## Progress report: share of Ni replaced by Cu and the longitudinal speed of sound of Ni (fcc)

The question for Ni (fcc) is at which share of Ni replaced by Cu its longitudinal speed of sound reaches 4.836 km/s, within 0.060 km/s. I am answering it with PET-OMat-S calculations in UPET. For this question I am limited to the settings 0, 25, 50, 75 and 100 %, and I cannot place runs between them.

My first calculation was at 0 %. The result is 6.045 km/s. Since the first value, taken at one end of the available settings, was too high, the remaining candidates all lie on a single side. Next comes 50 %, and it gives 5.435 km/s. The linear estimate from the last two runs is about 99 %. At 100 %, the nearest setting I can use, the result is 4.848 km/s. This result lies within the tolerance, and I ended the search at this point.